### A crystal with a target lattice parameter c among crystals of space group I-42d

A lattice parameter c of 10.65 Å, within 0.08 Å, is the target. The 8 candidates are crystals of space group I-42d, and each is calculated individually with PW91 in SIESTA 5.4.2. For all candidates, the mean atomic mass is known in advance. It is listed in the following table.

```
candidate  mean atomic mass (u)
MgSiP2                       29
AlCuS2                       39
MgSiN2                       20
GaCuTe2                      97
MgSiAs2                      51
GaAgTe2                     108
AlCuTe2                      86
AlAgTe2                      98
```

Earlier results for crystals of space group I-42d show that those with a higher mean atomic mass mostly have a larger lattice parameter c. This guides the choice of candidates.

1. The first candidate is GaAgTe2. Its lattice parameter c comes out as 12.38 Å.
2. Since the result is too high, MgSiAs2 is chosen next for its lower mean atomic mass of 51 u. It yields 10.89 Å.
3. Line through the last two results: mean atomic mass ≈ 42 u. Nearest candidate left is AlCuS2 at 39 u. It gives 10.61 Å.

This value is within the tolerance. The search thus ends after three runs with this crystal.